We want the density of InN (wurtzite) at 6.79 g/cm³, within 0.04 g/cm³. Calculations with PBEsol in VASP 6.6.1 tell us which share of In replaced by Ga achieves this. The answer has to come from a fixed set of settings, because runs are possible only at 0, 25, 50, 75 and 100 %.

We begin at 75 %, which gives 6.39 g/cm³. The result is below the target. To find the direction, we run at 100 % as well, and obtain 6.12 g/cm³. The change goes the wrong way. On the other side, at 50 %, we find 6.62 g/cm³. A straight line through the last two runs reaches the target at about 33 %. The nearest available setting is 25 %, which gives 6.78 g/cm³. We are now within the tolerance, so no further run is needed. The search takes four runs in total.